I go through 12 crystals of three elements one by one, calculating the Debye temperature with PBEsol in GPAW 26.7.0, until one is within 10 K of 223 K.

The mean nearest-neighbour distance of every candidate is known from earlier calculations. I list them here.

| candidate | structure | mean nearest-neighbour distance (Å) |
|---|---|---|
| KNa2Bi | Heusler | 3.3920 |
| Al4CoOs3 | Im-3m | 2.5684 |
| Li3BrCl2 | I4/mmm | 2.5178 |
| LaMg2Ag | Heusler | 3.0996 |
| Al2GaAs3 | Cm | 2.4605 |
| TiSnO3 | P4mm | 1.9518 |
| Sc3AlC | Pm-3m | 2.4189 |
| Al3Co2Ir | P4/mmm | 2.4862 |
| Ca2MgS3 | P-3m1 | 2.7219 |
| LaYO3 | P3m1 | 2.3049 |
| NaZnP | half-Heusler | 2.6204 |
| Rb4HgP2 | R-3m | 2.9747 |

In earlier results for crystals of three elements, mean nearest-neighbour distances and Debye temperatures mostly move in opposite directions, a larger mean nearest-neighbour distance with a lower Debye temperature. That guides which candidate I try.

The first crystal I calculate is LaYO3, with a Debye temperature of 346 K. Too high. I switch to a larger mean nearest-neighbour distance, choosing NaZnP at 2.6204 Å: 303 K. The linear estimate from the last two results is a mean nearest-neighbour distance of roughly 3.2074 Å. The closest remaining candidate is LaMg2Ag, at 3.0996 Å. Result: 217 K. It matches 223 K within the tolerance, so this is the crystal I wanted.